Tuning the mean nearest-neighbour distance of Al4As2PN (Cm) by adjusting the biaxial strain in the (001) plane

The aim here is to find the biaxial strain in the (001) plane at which Al4As2PN (Cm) has a mean nearest-neighbour distance of 2.168 Å, give or take 0.002 Å, using calculations with MACE-MPA-0 in MACE 0.3.16. Only certain settings are open to the calculations here, namely -3, -1.5, 0, +1.5 and +3 %.

Starting at 0 %, we obtain 2.175 Å. At this point the value is too high. It is well established that stretching a crystal usually moves its atoms apart, so -1.5 % is the sensible next step. It gives 2.167 Å. The result is within the tolerance, so the search finishes after two runs. Exactly 2.168 Å would come at roughly -1.31 %, to judge by interpolating between the runs.